Screening crystals of space group P6_3/mmc that contain oxygen by band gap

Among 15 crystals of space group P6_3/mmc that contain oxygen, one with a band gap of 2.495 eV is sought, within 0.100 eV. The candidates are calculated one by one with PBEsol in GPAW. The input structures had been relaxed with PBE. The table below gives the known mean atomic mass of every candidate.

| candidate | mean atomic mass (u) |
|---|---|
| Zn2In2O5 | 48.9 |
| CuScO2 | 35.1 |
| MnInO3 | 43.6 |
| Zn4GaInO7 | 42.9 |
| YAgO2 | 57.2 |
| ScZn4InO7 | 41.0 |
| GaAuO2 | 74.7 |
| Na2O | 20.7 |
| InCoO3 | 44.4 |
| ScBiO3 | 60.4 |
| AlGaO3 | 28.9 |
| InFeO3 | 43.7 |
| YScO3 | 36.4 |
| TlAuO2 | 108.3 |
| InNiO3 | 44.3 |

Candidates are chosen with one trend in mind. In earlier results for crystals of space group P6_3/mmc that contain oxygen, those with a higher mean atomic mass mostly show a smaller band gap. First, InFeO3 is calculated. It gives 0.000 eV. The result is below the target. The next candidate should have a lower mean atomic mass. That is AlGaO3, at 28.9 u, which gives 2.529 eV. The result is within the tolerance of the target. This crystal is the answer, found after two runs.